Among 11 crystals of space group P-6m2, the aim is a Young's modulus of 328 GPa within 10 GPa. Candidates are calculated one after another with MACE-MPA-0 in MACE.

The table below lists the volume per atom of each candidate, taken from earlier calculations.

| candidate | volume per atom (Å³) |
|---|---|
| Sc5InN6 | 13.6 |
| Ti4AlInC2 | 14.5 |
| TiTa6SiC4 | 13.2 |
| Y5GaN6 | 16.5 |
| Sc2InCuO4 | 13.8 |
| Co6RuW | 11.6 |
| Mg14InSb | 22.9 |
| InAgSb2 | 27.2 |
| Cr3Fe3Bi2 | 16.4 |
| Lu2ScGaS6 | 22.8 |
| PtRu5 | 14.1 |

Earlier results for crystals of space group P-6m2 show that those with a larger volume per atom mostly have a lower Young's modulus. This guides the choice of candidates.

First comes Sc5InN6, whose Young's modulus comes out as 186 GPa. Since the result is too low, the next candidate has a smaller volume per atom. Co6RuW, with 11.6 Å³, gives 321 GPa. With this crystal found, the search is complete after two runs.